Among 9 crystals that contain sulfur, a crystal with a density of 5.462 g/cm³, within 0.060 g/cm³, was sought. Candidates were calculated one after another using PBEsol in VASP. For each candidate, the mean atomic mass was known beforehand:

```
candidate           mean atomic mass (u)
CuAg5As2S8 (C2)                     63.1
Ge2SnTeS2 (Imm2)                    75.9
SrMoSO2 (P4/mmm)                    49.5
MgZn4Hg3S8 (Pm)                     71.5
YAlS3 (Imma)                        42.4
ZrS2 (P2_1/c)                       51.8
Ge2SnS3 (P4/mmm)                    60.0
MgMnCd2S4 (Pm)                      54.0
ZnHg3TeSe2S (Amm2)                 123.1
```

The choice was guided by earlier results for crystals that contain sulfur: in most of them, a higher mean atomic mass came with a higher density.

Starting with ZrS2, the result was 4.327 g/cm³. To bring the value up toward the target, Ge2SnTeS2 was taken next for its higher mean atomic mass of 75.9 u. The result was 5.432 g/cm³. The tolerance was met with this crystal, and the search ended.